# Search over thickness of a film with (110) faces for a given mean nearest-neighbour distance of ZnBeO2 (I-42d)

The aim is to find the thickness of a film with (110) faces at which the mean nearest-neighbour distance of ZnBeO2 (I-42d) reaches 1.678 Å, within 0.002 Å. This is determined from PBEsol calculations in Quantum ESPRESSO. Only the following settings can be computed: 4.5, 6, 7.5 and 9 Å.

The first run, at 6 Å, gives 1.662 Å.

The value is too low. A single run gives no direction, so a second run follows at 7.5 Å, giving 1.677 Å. This is within the tolerance, and the search ends here.